# Worked exercise: finding the pressure that gives NaNbO3 (cubic perovskite) a chosen minimum direct gap

Our target is a minimum direct gap of 3.06 eV for NaNbO3 (cubic perovskite), with a tolerance of 0.01 eV. The quantity to vary is the pressure. Calculations are done with r2SCAN in the unnamed code. The allowed settings are -2, 0, 18 and 30 GPa, and no others.

We begin at 0 GPa. The result is 2.88 eV. The result is below the target. To learn which way the value moves, we run at -2 GPa. This gives 2.86 eV. From the last two points, a straight line predicts the target at roughly 18.0 GPa. We choose 18 GPa, which is closest. The result is 3.02 eV. That step was in the right direction, but too short. The next run is at 30 GPa. It yields 3.07 eV. The result agrees with the target 3.06 eV within the tolerance. We stop after four runs.